To find which of 9 germanium-doped crystals that contain tellurium has a substitution energy of 0.34 eV, within 0.05 eV, we run PBE+D3(BJ) calculations in VASP on one candidate at a time. Earlier calculations give the distance to the site's neighbours of each candidate:

| candidate | crystal structure | defect | mean distance to neighbours (Å) |
|---|---|---|---|
| BiSbTe3 | R3m | Ge-doped, cell of 35 atoms | 3.062 |
| Sb4Te3Se3 | P-1 | Ge-doped, cell of 30 atoms | 2.919 |
| Sb2TeSe2 | R-3m | Ge-doped, +3% biaxial strain in the (0001) plane, cell of 35 atoms | 2.993 |
| Al4TeSe2S | P3m1 | Ge-doped, +0.75% biaxial strain in the (0001) plane, cell of 32 atoms | 2.548 |
| Al4Te2SeS | P3m1 | Ge-doped, cell of 32 atoms | 2.542 |
| Bi2Sb2Te3S3 | R3m | Ge-doped, cell of 30 atoms | 2.830 |
| Al4TeSeS2 | P3m1 | Ge-doped, cell of 32 atoms | 2.600 |
| GaTe | P6_3/mmc | Ge-doped, cell of 32 atoms | 2.691 |
| Al3Tl3TeSe5 | Cm | Ge-doped, cell of 36 atoms | 2.710 |

In earlier results for germanium-doped crystals that contain tellurium, the substitution energy mostly falls as the distance to the site's neighbours rises, so a larger distance to the site's neighbours points to a lower substitution energy. This guides our choice.

First comes Ge-doped Bi2Sb2Te3S3: 0.82 eV. That is too high, so the next crystal should have a larger distance to the site's neighbours: Ge-doped Sb2TeSe2, with 2.993 Å. It gives 0.39 eV. That is close enough to the target of 0.34 eV, so this crystal is the answer.